At what biaxial strain in the (001) plane does the volume per atom of BaSrCa2Ti4O12 (I4/mmm) come to 12.406 Å³? A result within 0.030 Å³ is accepted, and each run is made with r2SCAN in the unnamed plane-wave code. Calculations can be carried out at the following settings only: 0, +1, +2 and +3 %.

The first run, at +1 %, gives 12.053 Å³. The next setting is fixed by the observation that stretching a crystal usually gives it more volume. As the present value is too low, the run is made at +2 %. It gives 12.225 Å³.

If the last two points are joined by a straight line, the target is met at roughly +3.1 %. At +3 %, the nearest setting that can be used, the result is 12.402 Å³. The target of 12.406 Å³ is thus met within the tolerance, and the search is complete after three runs.